I searched for the biaxial strain in the (0001) plane that gives PtTe (R-3m) a mean nearest-neighbour distance of 2.5936 Å, accepting a deviation of 0.0010 Å. All runs used PBE+D3(BJ) with GPAW. No settings other than -1, 0, +1 and +2 % can be used for the runs.

At 0 %, the calculation gives 2.6007 Å. At this point the result is too high. It is known that stretching a crystal usually moves its atoms apart, so the search moves to -1 %. This gives 2.5935 Å. The result is within the tolerance, which ends the search after two runs.